Identifying a crystal with a target density among crystals that contain lutetium

The task was to identify which of 15 crystals that contain lutetium has a density of 4.7 g/cm³ within 0.2 g/cm³. The density was computed successively for individual candidates with PBEsol in VASP. Below, each candidate is listed together with its known mean atomic mass.

| candidate | mean atomic mass (u) |
|---|---|
| Lu2CuAgS4 (Pm) | 81 |
| Lu3Te3N (P-62m) | 132 |
| CaLuB6C6 (R3m) | 25 |
| LaLu2YO6 (Pmn2_1) | 67 |
| Lu2YScO6 (P4/mmm) | 58 |
| LuScO3 (I4/mcm) | 54 |
| CsLuScAsC (P4mm) | 88 |
| LuFe2Pb2 (I4/mmm) | 140 |
| LuYAl6 (P4/mmm) | 53 |
| NaLuS2 (R-3m) | 66 |
| LaLuCO (R3m) | 85 |
| Lu2H2C (I-4m2) | 73 |
| LaLuSe3 (C2/m) | 110 |
| LuNi4Sn (F-43m) | 88 |
| Lu2Fe3Ru3Si4 (P2/m) | 78 |

Earlier results for crystals that contain lutetium show that those with a higher mean atomic mass mostly have a higher density. This trend was used to guide the choice among the candidates.

We began with NaLuS2, for which the density is 5.1 g/cm³. The value lies above the target. The next candidate, Lu2YScO6, has a lower mean atomic mass of 58 u and gives 6.9 g/cm³. The outcome for Lu2YScO6 does not follow the rule of thumb, suggesting that the mean atomic mass accounts for only part of the variation. With the value above the target, the search moved to CaLuB6C6, a crystal with a lower mean atomic mass (25 u), which gives 4.4 g/cm³. The value lies below the target. The next candidate, LuYAl6, has a higher mean atomic mass of 53 u and gives 4.8 g/cm³. With 4.8 g/cm³, LuYAl6 meets the target of 4.7 g/cm³ after four runs.